# Band gap among crystals that contain antimony

Among 13 crystals that contain antimony, which has a band gap of 0.42 eV, within 0.05 eV? We calculate the band gap for one candidate after another with mBEEF in VASP.

From earlier calculations, the candidates have the following mean nearest-neighbour distance:

```
candidate,mean nearest-neighbour distance (Å)
ZnGeSb2 (I-42d),2.64
ZnAlSbS (R3m),2.42
Al2In4Sb5P (P3m1),2.67
InSbF6 (R-3),2.03
Al2GaSb3 (I-4m2),2.67
GeSb2Te2Se2 (R-3m),2.89
ZnGeSbP (I2_12_12_1),2.45
Ga4Sb3P (P-43m),2.50
CdSiSbAs (I2_12_12_1),2.51
MgSiSbAs (I2_12_12_1),2.50
ScPdSb (half-Heusler),2.74
PtSb2 (Pa-3),2.66
MgZnSi2Sb2As2 (C2),2.48
```

The choice is guided by a trend seen in earlier results for crystals that contain antimony: a larger mean nearest-neighbour distance mostly comes with a smaller band gap. A first calculation, for ZnAlSbS, yields a band gap of 0.53 eV. The value exceeds the target, so the choice moves to a larger mean nearest-neighbour distance. ZnGeSbP (2.45 Å) gives 0.40 eV. This crystal is the one sought, and the search ends.